## Matching a desired density within a set of crystals that contain selenium

We wish to identify which of 13 crystals that contain selenium comes within 0.100 g/cm³ of a density of 4.856 g/cm³. Each candidate is calculated separately in VASP 6.6.1 with PBEsol. To guide the search we use the mean atomic mass, which is known for each candidate and shown in the following table.

| candidate | structure | mean atomic mass (u) |
|---|---|---|
| CdPb2SeS2 | P3m1 | 111.7 |
| La8Se | P-62m | 132.3 |
| Zn2SeS | P-4m2 | 60.4 |
| Li2Ag2TeSe | P4mm | 72.7 |
| Pb4Se3S | I4/mmm | 137.2 |
| MgPb3Se4 | Pm-3m | 120.2 |
| ZnCd3Te2Se2 | Amm2 | 102.0 |
| Cd6SeS5 | P3m1 | 76.1 |
| Ca2SeS | P4/mmm | 47.8 |
| Cd8Te3Se5 | P3m1 | 104.8 |
| MnNiSe2 | P-3m1 | 67.9 |
| NiAsSe | Immm | 70.9 |
| CdCu2GeSe4 | I-4 | 78.5 |

Within crystals that contain selenium, earlier results show that the density is mostly higher when the mean atomic mass is higher. This observation guides the choice that follows. A first calculation is made for NiAsSe. The result is 6.662 g/cm³. Because this is too high, the next run is for Ca2SeS, a crystal with a lower mean atomic mass (47.8 u). It yields 3.321 g/cm³. The last two results define a straight line, which reaches the target at a mean atomic mass of approximately 58.4 u. The remaining candidate nearest to this is Zn2SeS, with 60.4 u, and it gives 4.830 g/cm³. Since the value lies within the tolerance, this is the crystal we set out to find. In total the search required three runs.